This search seeks the biaxial strain in the (0001) plane at which the volume per atom of LiCuBi2S6 (R3) equals 20.9 Å³ within 0.1 Å³, computed with PBEsol in GPAW 26.7.0. The accessible settings are restricted to -1.2, 0, +1.2 and +2.4 %.

The first run, at 0 %, gives 21.1 Å³. The result so far is too high. Given that stretching a crystal usually gives it more volume, -1.2 % is run next and yields 20.9 Å³. This meets the target of 20.9 Å³ within tolerance, ending the search after two runs.